Crystals of space group R3 that contain nitrogen with a prescribed effective electron mass

Calculations with PBEsol in VASP, done one candidate at a time, are used to find which of 13 crystals of space group R3 that contain nitrogen has an effective electron mass of 0.09 mₑ within 0.02 mₑ.

Each candidate's band gap, taken from earlier calculations, is shown in the following table.

| candidate | band gap (eV) |
|---|---|
| AlGa5N6 | 2.258 |
| Mg2Ge2N3Cl3 | 1.835 |
| SiBPN4 | 4.099 |
| Sc2Ga3InN6 | 1.902 |
| ScAlGa3InN6 | 1.816 |
| Sc2AlN3 | 1.282 |
| Hf3Sn3N8 | 1.108 |
| Al5BN6 | 4.325 |
| AlIn2N3 | 0.619 |
| Y2AlN3 | 2.462 |
| Ga2BN3 | 2.577 |
| Ga2InN3 | 0.820 |
| ScGa5N6 | 2.203 |

For crystals of space group R3 that contain nitrogen, earlier results show that the effective electron mass is mostly larger where the band gap is larger. This rule guides which candidate comes next.

For Hf3Sn3N8, the first candidate, the calculation gives 0.27 mₑ. Since the result exceeds the target, AlIn2N3 follows, its band gap being smaller at 0.619 eV. The result is 0.10 mₑ. The search ends here, since this crystal meets the target of 0.09 mₑ.